The search is for a crystal among 9 crystals of space group Cm whose density is 5.6 g/cm³ within 0.1 g/cm³. Calculations with PBEsol in VASP 6.6.1 are done for one candidate at a time.

Values of mean atomic mass are known in advance for all candidates and are shown below.

```
candidate     mean atomic mass (u)
SiGe3Sn2N8                   42.53
Al5Cu4Au                     58.61
Si7SnC8                      25.71
Zn2Cd3Se2S3                  72.21
TiGeN2O                      32.90
Si11Ge                       31.80
TaNbSe5                      95.53
Sn2Pb8Te5Se5                146.39
BaCaZrNbO6                   45.75
```

Since earlier results for crystals of space group Cm show that a higher density is mostly found together with a higher mean atomic mass, the candidates were chosen accordingly. The first candidate is Al5Cu4Au, for which a density of 6.8 g/cm³ is obtained. To bring the result down, Si11Ge was tried, having a lower mean atomic mass of 31.80 u. It gives 2.6 g/cm³. From a straight line through the two most recent results, a mean atomic mass of about 50.95 u is expected to meet the target. BaCaZrNbO6, with 45.75 u, is nearest among those left and yields 5.5 g/cm³. This crystal meets the tolerance and is the one that was looked for.